The biaxial strain in the (111) plane required for the volume per atom of FeSi (P2_13) to reach 11.003 Å³, within a tolerance of 0.020 Å³, is located by a series of PBE runs in VASP. The accessible settings were limited to -1, -0.5, 0, +0.5 and +1 %, and no intermediate values were considered.

At +1 %, a value of 11.160 Å³ is obtained. The current value was too high. Given that stretching a crystal usually gives it more volume, a run at 0 % was carried out, and 10.998 Å³ was found. This result is within the tolerance, so the search was concluded.